The goal is to find the pressure that gives CoW2B2 (Immm) a lattice parameter b of 4.5229 Å, within 0.0020 Å. Calculations with PET-MAD-S 1.6 in UPET 0.3.1 are used for this. Results can be computed for 0, 2, 4 and 6 GPa, but not for any other setting.

The first run, at 2 GPa, gives 4.5445 Å. So far the result is too high. Since pressure usually shortens the lattice parameters, the next setting should be 6 GPa. The run with 6 GPa gives 4.5233 Å. This value is close enough to 4.5229 Å. No further runs are needed.